# Finding a crystal with a target formation energy among crystals that contain strontium

Our question is which of 16 crystals that contain strontium has a formation energy of -0.5931 eV/atom, allowing a tolerance of 0.1000 eV/atom. We calculate the formation energy with PBEsol in GPAW, one candidate after another.

For each candidate we also know the volume per atom from previous calculations. These values are collected in the following table.

| candidate | structure | volume per atom (Å³) |
|---|---|---|
| Ba3SrSi8 | Cmmm | 23.923 |
| Sr2CeWS6 | P4/mmm | 24.430 |
| Sr2HfTiO6 | P4/mmm | 12.891 |
| Sr4BiSb | Cmcm | 37.071 |
| BaSrTi2O6 | Imm2 | 12.317 |
| SrZrRu6Si4 | P6/mmm | 15.769 |
| SrTaPbBiO6 | Cm | 16.507 |
| Sr5Si3 | I4/mcm | 31.087 |
| BaSrHfPbO6 | F-43m | 14.712 |
| BaSr2Ti3O9 | P4/mmm | 12.112 |
| SrMgSe2 | R-3m | 24.770 |
| BaSrZrGeO6 | F-43m | 12.756 |
| SrO | P6_3/mmc | 19.995 |
| NaSr2SiBr | P4mm | 42.279 |
| SrGa2CdPd | P4/nmm | 21.155 |
| Sr2TiNbO6 | P4/mmm | 12.417 |

Earlier work on crystals that contain strontium shows a trend that helps here, since a larger volume per atom tends to come with a higher formation energy. Following this trend, we can pick the next candidate more sensibly.

1. We begin with Ba3SrSi8, whose formation energy comes out as -0.3901 eV/atom.
2. The result is too high. Following our rule, we turn to SrGa2CdPd, which has a smaller volume per atom of 21.155 Å³, and obtain -0.5621 eV/atom.

Since this result falls within the tolerance, we have found the crystal that matches -0.5931 eV/atom, after two runs.